The aim is to find the biaxial strain in the (100) plane at which K4AgAuBi2 (C2/m) has a minimum direct gap of 1.330 eV, to within 0.005 eV. The runs use LAK in VASP. Before the calculations, each structure was relaxed with r2SCAN. Only a fixed set of settings can be run here: -1, -0.5, 0, +0.5 and +1 %.

Run one is at 0 % and yields 1.306 eV. The value is below the target. To see which way the setting acts, we try +1 % and get 1.258 eV.

The linear estimate from the last two runs is about −0.50 %. The closest available setting is −0.5 %, and it gives 1.330 eV. That matches 1.330 eV within the tolerance, so no more runs are needed.